### Required pressure for a given mean nearest-neighbour distance of LaClO (P4/nmm)

I want to know at what pressure the mean nearest-neighbour distance of LaClO (P4/nmm) comes to 2.578 Å, within 0.002 Å, and I determine this from PBEsol calculations run in VASP. The settings open to me are 0, 1.5, 3 and 4.5 GPa. Nothing in between can be run.

My first setting was 0 GPa, which gives 2.612 Å.

Status: the value is too high. From physics, pressure usually brings the atoms closer together. I therefore ran 1.5 GPa next, which returned 2.594 Å.

A straight line through the last two runs reaches the target at about 2.8 GPa. The nearest available setting is 3 GPa, which gives 2.578 Å.

The result is within tolerance of the target, so no further runs are needed. Total: three runs.